Which of 9 crystals of three elements has a mean nearest-neighbour distance of 2.750 Å, to within 0.030 Å? The mean nearest-neighbour distance is calculated with TPSSh in VASP, one candidate at a time.

Below are the candidates and their already known mean atomic mass.

```
candidate        mean atomic mass (u)
GaAgO2 (R-3m)                    52.4
KNbO3 (P4mm)                     36.0
NaNbO3 (P4mm)                    32.8
CsNbO3 (P4mm)                    54.8
ZnHgSe2 (Cm)                    106.0
SiC2N4 (Pn-3m)                   15.4
GaAgTe2 (I-42d)                 108.2
NaGaTe2 (I-42d)                  87.0
GeSnS4 (I-4)                     53.3
```

For crystals of three elements, earlier results link a higher mean atomic mass with a larger mean nearest-neighbour distance in most cases. That trend steers the choice of candidate.

NaNbO3 is calculated first and gives 2.043 Å. Too low. The next candidate should have a higher mean atomic mass, so NaGaTe2 (87.0 u) is tried. It gives 2.756 Å. The answer is NaGaTe2, at 2.756 Å. Two runs were needed.